The question considered here is which of 13 crystals that contain nickel reaches a mean nearest-neighbour distance of 2.404 Å to within 0.010 Å. Calculations in SIESTA with AM05 address it, candidate by candidate. The table below gives the mean atomic mass of the candidates, known before the search begins.

```
candidate       structure  mean atomic mass (u)
Ni3PtSi2Ge2            Pm                 71.57
Fe2Ni              I4/mmm                 56.79
In4Ni3Ag            Im-3m                 92.90
Zr3NiSi4               Pm                 55.59
Ba2NiMoO6           Fm-3m                 52.53
TiNiGe       half-Heusler                 59.73
NiTe2           CdI2 type                104.63
TiNiSb       half-Heusler                 76.11
CaCoNiP2            I-4m2                 43.93
Al2CoNi           Heusler                 42.90
NiPd3Si2Ge2            Pm                 72.42
NiAuSn2             P-6m2                123.27
TiNiSi               Pnma                 44.88
```

Among crystals that contain nickel, a higher mean atomic mass has generally been found to accompany a larger mean nearest-neighbour distance in earlier results. The selection of candidates is guided accordingly. As the first candidate, TiNiSi is calculated, yielding a mean nearest-neighbour distance of 2.377 Å. Since the result falls short of the target, the next candidate is chosen with a higher mean atomic mass. This is Ba2NiMoO6, with a mean atomic mass of 52.53 u, and its calculation yields 2.128 Å. With Ba2NiMoO6, the result diverged from the target in spite of the rule of thumb, which suggests that more than the mean atomic mass is involved. Since the result falls short of the target, the next candidate is chosen with a higher mean atomic mass. This is In4Ni3Ag, with a mean atomic mass of 92.90 u, and its calculation yields 2.762 Å. Drawing a straight line through the two most recent results, the target corresponds to a mean atomic mass of roughly 70.10 u. Among the candidates left, Ni3PtSi2Ge2, with 71.57 u, lies closest, and its calculation gives 2.328 Å. The straight line defined by the last two results reaches the target at a mean atomic mass of approximately 75.31 u. The next calculation is therefore made for TiNiSb, whose mean atomic mass of 76.11 u is closest, and gives 2.545 Å. Since the result exceeds the target, the next candidate is chosen with a lower mean atomic mass. This is NiPd3Si2Ge2, with a mean atomic mass of 72.42 u, and its calculation yields 2.408 Å. With this result, the crystal sought has been found, the target of 2.404 Å having been met after six runs.